# Search for a given Debye temperature among crystals of space group Immm

Which of 10 crystals of space group Immm has a Debye temperature of 566.23 K, within 10.00 K? Candidates are calculated one after another with MACE-MPA-0 in MACE 0.3.16.

The table lists the volume per atom for each candidate, known from earlier calculations.

| candidate | volume per atom (Å³) |
|---|---|
| Ti2GeSnO8 | 10.9 |
| Th2CoN3 | 14.2 |
| Hf2AlSi2 | 16.5 |
| K2TiO3 | 14.0 |
| Co5NiPt2 | 12.4 |
| SiSn3O8 | 11.4 |
| Li2TiO3 | 8.9 |
| HfSi2GeO8 | 9.5 |
| Ni4Rh | 11.7 |
| Na2TiO3 | 11.0 |

In earlier results for crystals of space group Immm, crystals whose volume per atom is larger mostly had a lower Debye temperature. The search follows this rule within the family.

Na2TiO3 comes first. Its Debye temperature is 689.30 K.

With the result too high, Co5NiPt2 is chosen for its larger volume per atom of 12.4 Å³. It returns 431.52 K.

A straight line through the last two results puts the target at a volume per atom of about 11.7 Å³. Of the remaining candidates, Ni4Rh comes nearest (11.7 Å³) and gives 464.14 K.

With the result too low, SiSn3O8 is chosen for its smaller volume per atom of 11.4 Å³. It returns 563.20 K.

This is the crystal the search was looking for, found after four runs.